One candidate at a time, the ionisation energy of 17 films that contain hafnium is calculated with r2SCAN in VASP until one lies within 0.2 eV of 6.4 eV. For each candidate, the band gap is already known from earlier calculations:

```
candidate       crystal structure    film  band gap (eV)
SrHfO3(100)                  Pnma   5.8 Å            3.7
Sc2HfGeO7(010)                 Cm   8.8 Å            4.5
HfSiO4(010)                  Cmmm   9.8 Å            1.7
ZrHf3O8(100)                 Cmmm   6.8 Å            4.5
ZrHfO4(010)                  Pmmn   3.6 Å            4.2
HfGeN2O(010)                   Cc  12.3 Å            2.3
HfSnS4(110)                  Imma  10.4 Å            1.4
HfSiC2(11-20)                 R3m   5.0 Å            0.2
HfGeO4(010)                  Cmmm   6.6 Å            2.7
HfNiSn(110)          half-Heusler   4.3 Å            0.5
BaHfAs2(11-20)               R-3m   8.0 Å            0.5
HfSe2(001)                 P2_1/c  13.2 Å            1.3
HfO2(001)                  rutile   8.0 Å            3.8
Zr2HfTiO8(010)               Cmmm   6.8 Å            3.9
HfTe2(001)                  Fd-3m   8.4 Å            0.3
HfSi2C3(110)               Cmc2_1   5.0 Å            1.3
Na2HfZnO4(010)               C2/m   7.8 Å            2.1
```

For films that contain hafnium, earlier results point to a link: a larger band gap usually comes with a higher ionisation energy. The search uses this as a guide. Starting with Sc2HfGeO7(010), the calculation gives 7.0 eV. This is too high, so a crystal with a smaller band gap is next: Zr2HfTiO8(010), with 3.9 eV. It gives 7.6 eV. Against the rule of thumb, Zr2HfTiO8(010) takes the result further from the target. The band gap alone does not decide, and the search goes on. With the result too high, HfGeO4(010) is chosen for its smaller band gap of 2.7 eV. It yields 7.8 eV. With HfGeO4(010), the result moves away from the target, so the band gap cannot be all that matters. The search proceeds. Since the result is above the target, the next candidate has a smaller band gap. The choice is HfSe2(001) (1.3 eV), which gives 5.6 eV. According to a straight line through the last two points, a band gap of about 1.8 eV should meet the target. The closest remaining choice, HfSiO4(010) at 1.7 eV, gives 7.0 eV. Drawing a straight line through the two latest results gives a band gap of about 1.5 eV. Among the remaining crystals, HfSnS4(110) (1.4 eV) is nearest, with a result of 6.5 eV. Here the search stops, since this crystal meets the target within the tolerance.